This search looks for the share of K replaced by Na at which K2Te (antifluorite) has a refractive index of 1.975, within 0.010. Each run uses PBE in VASP. Runs are available only at 0, 25, 50, 75 and 100 %.

Starting at 0 %, the calculation gives 1.865. The starting setting was the most extreme one available. Its value fell short of the target. Settings on the far side do not exist, so the search moved the other way. With 25 %, the value is 1.921. From a straight line through the last two runs, the target lies at about 49 %. At 50 %, the nearest setting, the result is 1.978. The search finished after three runs. The last result is within the tolerance.